**Finding the biaxial strain in the (001) plane that gives SiC (rock salt) a target maximum zone-centre phonon frequency without LO shift**

Calculations with PBEsol, done in VASP, are used to find the biaxial strain in the (001) plane at which the maximum zone-centre phonon frequency without LO shift of SiC (rock salt) comes to 548 cm⁻¹, within a tolerance of 10 cm⁻¹. For reference, the available settings are 0, +1, +2 and +3 %, and no others.

Starting at 0 %, the calculation gives 422 cm⁻¹.
Since the first run already used the outermost setting and fell short, only one side of the range is left to try. With +1 %, the value comes out at 478 cm⁻¹.
A linear estimate from the last two runs puts the target near +2.2 %. The closest setting that can be used is +2 %, and it gives 523 cm⁻¹.
A straight line through the last two runs reaches the target at about +2.6 %. The nearest available setting is +3 %, which gives 572 cm⁻¹.
The search stops here with no setting found. The target of 548 cm⁻¹ falls between the results for the neighbouring settings +2 % and +3 %, but both miss the tolerance. The closest result is 572 cm⁻¹, for +3 %. Between them, a straight line reaches the target at about +2.5 %.

The following table gathers these runs in the sequence in which they were performed.

| strain (%) | max. phonon at Γ, no LO shift (cm⁻¹) |
|---|---|
| 0 | 422 |
| 1 | 478 |
| 2 | 523 |
| 3 | 572 |